This search targets a density of 5.01 g/cm³ (within 0.01 g/cm³) for Ga2SbAs (P3m1), varying the biaxial strain in the (0001) plane. All runs use PBE in GPAW. Runs can be performed at 0, +1, +2 and +3 %, but not at any intermediate setting.

Our first run is at 0 % and gives 5.18 g/cm³.
Given that stretching a crystal usually lowers its density, we step from a result that is too high to +1 %. There we find 5.10 g/cm³.
By a linear estimate the target lies near +2.1 %. The nearest setting we can use is +2 %, which gives 5.01 g/cm³.
That result meets the target of 5.01 g/cm³ within the tolerance, and we stop after three runs.